Question: at which biaxial strain in the (11-20) plane does the minimum direct gap of Zn2SeS (P3m1) reach 2.392 eV, within 0.030 eV? We answer this with GLLB-SC calculations in GPAW. All calculations start from structures relaxed with r2SCAN. Only the settings 0, +1, +2 and +3 % are available for runs.

Starting point: 0 %. This gives 2.591 eV. The opening run used one end of the settings. Its value is above what we want. Only the settings on one side can help now. With +1 %, the result is 2.409 eV. This value is close enough to the target of 2.392 eV. The search took two runs.